Which of 11 crystals that contain gallium has a band gap of 3.58 eV, within 0.10 eV? We calculate the band gap for one candidate at a time with r2SCAN in GPAW 26.7.0. The crystal structures had been relaxed beforehand with PBE.

Below we list the mean atomic mass, which is already available for all candidates.

| candidate | mean atomic mass (u) |
|---|---|
| GaInAs2 (R3m) | 83.60 |
| AlGaIn4As3P3 (Cm) | 72.81 |
| ScGa3Cu4O8 (P-3m1) | 39.77 |
| TiGa (P4/mmm) | 58.80 |
| Al2GaBN4 (Aem2) | 23.82 |
| AlGa2N3 (Cc) | 34.74 |
| Al2GaInP4 (Pm) | 45.30 |
| Ga3AlN4 (Cm) | 36.52 |
| GaCuAsCl (I2_12_12_1) | 60.91 |
| Ga2Fe3Mo3C2 (P-4m2) | 61.89 |
| Al2Ga5InN8 (Cm) | 39.34 |

Earlier work on crystals that contain gallium suggests a helpful rule for them: where the mean atomic mass is higher, the band gap is mostly smaller. This guides the choice. Starting with GaInAs2, the calculation gives 0.00 eV. Since the result is below the target, the next candidate should have a lower mean atomic mass. We pick AlGa2N3 (34.74 u), which gives 2.92 eV. The last result is too low, which points to a crystal with a lower mean atomic mass. For Al2GaBN4, with 23.82 u, we get 3.59 eV. It therefore matches the target of 3.58 eV, and the search is complete.